Adjusting biaxial strain in the (100) plane to reach a given mean nearest-neighbour distance in AlCuTe2 (I-42d)

This search finds the biaxial strain in the (100) plane for which AlCuTe2 (I-42d) reaches a mean nearest-neighbour distance of 2.5954 Å, with a tolerance of 0.0020 Å. Runs use r2SCAN in the unnamed plane-wave code. The answer must come from runs at -3, -1.5, 0, +1.5 and +3 %, since these are the only settings that can be computed.

Run 1 is at −3 %: 2.5740 Å. The value is too low. Since stretching a crystal usually moves its atoms apart, the next run uses −1.5 %, which gives 2.5849 Å. A linear estimate from the last two runs puts the target at about −0.1 %. The run at 0 %, the closest setting, gives 2.5966 Å. That meets the target within the tolerance. The search stops here after three runs.

The table below lists all runs described above, in the order in which they were made.

```
strain (%)  mean nearest-neighbour distance (Å)
−3                                       2.5740
−1.5                                     2.5849
0                                        2.5966
```